### Which of the films with (010) faces has the wanted ionisation energy

I want to find which of 13 films with (010) faces has an ionisation energy of 5.069 eV, within 0.100 eV. I calculate the ionisation energy one candidate at a time with PBE in GPAW. Before these calculations I relaxed the structures with PBEsol.

For reference, here is the band gap of every candidate from earlier calculations.

```
candidate         crystal structure    film  band gap (eV)
Bi3SbTe3Se3(010)                 Cm   4.2 Å          1.333
Al3SbAsP(010)                    Cm   6.1 Å          0.173
Sb2Te2Se(010)                  C2/m   6.3 Å          0.304
Hg2SeS(010)                      Cm   4.3 Å          1.630
CsInTe3(010)                 P2_1/c  19.9 Å          1.115
ZrHfO4(010)                      Pc  15.1 Å          3.527
HfO2(010)                    Pca2_1  10.0 Å          3.629
AlGaB2N4(010)                    Cm   5.7 Å          2.491
Al3AsP2(010)                   Imm2  11.8 Å          1.039
Hg2TeSe(010)                 Pmc2_1   7.7 Å          0.509
MgSiN2(010)                  Pna2_1  16.2 Å          3.093
PdSeS(010)                   P2_1/c   5.7 Å          0.540
OsSbSe(010)                  P2_1/c  12.6 Å          0.214
```

In earlier results for films with (010) faces, the band gap and the ionisation energy mostly rise together, with a larger band gap usually meaning a higher ionisation energy. This guides my choice.

1. The first run, on ZrHfO4(010), gives 7.042 eV.
2. Too high, so I move to a smaller band gap and pick PdSeS(010) (0.540 eV). The result is 5.161 eV.

This is the crystal I was looking for.